Using PET-OMAD-S in UPET 0.3.1, I look for the biaxial strain in the (001) plane at which the in-plane stress of Mg3CdO4 (Pm-3m) equals −6.07 GPa, within 0.60 GPa. I can only run the calculations at -2, -1, +1 and +2 %, so the answer must be picked from these settings.

I start at +1 % and get 2.51 GPa.

With the value too high, I look at what we know: more stretching needs more tensile stress. This points me to −2 %, and that run gives −6.32 GPa.

This is within the tolerance of the target, so I stop here after two runs.